I search 12 crystals of four elements for a density of 5.955 g/cm³ ± 0.200 g/cm³, calculating one candidate after another with PBEsol in VASP 6.6.1.

The table shows the mean atomic mass, which is known for all candidates.

```
candidate           mean atomic mass (u)
RbMgCuF4 (P4/mmm)                   35.6
Mn3CrAgO8 (C2/m)                    34.8
Mg2Zn2Te3S (Pmm2)                   74.3
PrSc3B4O12 (R32)                    25.6
La6InCdC2 (P4/mmm)                 108.5
V2Ni6Si3Ge (P3m1)                   50.9
Na2Li2I2O (I4/mmm)                  47.1
Ba2SrSO6 (Fm-3m)                    49.0
NaTlPb2I6 (P4/mmm)                 140.3
ZrTiPd2Si4 (Pm)                     58.0
LiAl2HgPd4 (R-3m)                   85.9
GaInCo6N2 (P4/mmm)                  56.6
```

Guide for the choice: in earlier results for crystals of four elements, crystals with a higher mean atomic mass have mostly had a higher density.

1. First, Mn3CrAgO8: 4.754 g/cm³.
2. Since the value falls short, I move to a higher mean atomic mass and choose GaInCo6N2 (56.6 u). The result is 8.991 g/cm³.
3. A linear estimate places the target at about 41.0 u in mean atomic mass. Among the remaining crystals, RbMgCuF4 (35.6 u) is nearest. Its result is 3.676 g/cm³.
4. The linear estimate from the last two runs is a mean atomic mass near 44.6 u. The closest remaining candidate is Na2Li2I2O, at 47.1 u. It gives 3.612 g/cm³.
5. The result of Na2Li2I2O moved away from the target, against the rule of thumb, so the mean atomic mass is not all that counts. Since the value falls short, I move to a higher mean atomic mass and choose V2Ni6Si3Ge (50.9 u). The result is 7.356 g/cm³.
6. That is too high, so I turn to a crystal with a lower mean atomic mass: Ba2SrSO6, at 49.0 u. It gives 6.048 g/cm³.

This is the crystal I was looking for, so the search ends here.